This entry seeks the biaxial strain in the (010) plane at which TaNbP2 (Imm2) has a mean nearest-neighbour distance of 2.499 Å. A deviation of 0.002 Å is accepted. The runs use r2SCAN in VASP. Only the settings -3, -2, -1 and 0 % are available for runs.

Run one is at 0 %. It gives 2.531 Å. The value so far is too high. It is known that stretching a crystal usually moves its atoms apart. The next setting is chosen on the side this points to. That setting is -1 %. It gives 2.520 Å. A straight line through the two latest points reaches the target at roughly -2.9 %. The setting -3 % comes closest. The run there gives 2.499 Å. This value counts as a match for the target of 2.499 Å. The search ends here.